# Screening crystals that contain iron for a chosen net spin moment per atom

This part of the report searches 12 crystals that contain iron for one with a net spin moment per atom of 1.73 μB, within 0.05 μB, and the net spin moment per atom of each candidate is calculated in turn with PBE in GPAW 26.7.0. All calculations were done on structures that had previously been relaxed with PBEsol. The table below gives the density of states near the Fermi level for each candidate, taken from earlier calculations.

| candidate | structure | DOS within 0.2 eV of the Fermi level (states/eV per atom) |
|---|---|---|
| CsFe2SiAs | I4mm | 0.757 |
| MnFeTe2 | P-3m1 | 0.592 |
| FeCoNi2 | Heusler | 1.710 |
| Fe2PdPt | Pmmm | 0.629 |
| AlFe3Ge | Pm-3m | 1.093 |
| FeNi | CsCl type | 1.547 |
| Fe3Co2Ni | P-3m1 | 1.194 |
| NbFeSn2O6 | P4/mmm | 0.344 |
| GaFe2Co | Heusler | 1.095 |
| FeCo3Cu3Mo | P-4m2 | 1.013 |
| FeCoNi2B2 | Fmm2 | 0.928 |
| FeCo3 | Pmmm | 0.965 |

Among crystals that contain iron, previous results suggest that when the density of states near the Fermi level is higher, the net spin moment per atom is mostly larger too, so this relation was used to select candidates. Starting with FeCo3Cu3Mo, the net spin moment per atom comes out as 0.57 μB. As this is too low, a crystal with a higher density of states near the Fermi level was needed, so FeNi (density of states near the Fermi level of 1.547 states/eV per atom) came next and gave 1.73 μB. This meets the target of 1.73 μB within the tolerance, so the search ends with this crystal after two runs.